# Strain along [0001] under uniaxial stress as a handle on the density of LuF3 (P-3m1)

In this exercise, the strain along [0001] under uniaxial stress is varied until the density of LuF3 (P-3m1) lies within 0.010 g/cm³ of 6.757 g/cm³. The density is calculated with PBE in GPAW. Runs can only be set up at the following settings: -3.6, -2.4, -1.2 and 0 %.

A first calculation at 0 % yields 6.689 g/cm³. So far the result is too low, and it is known that stretching a crystal usually lowers its density. The search therefore continues with -1.2 % and obtains 6.753 g/cm³. That is close enough to 6.757 g/cm³ to lie within the tolerance, so the search stops after two runs.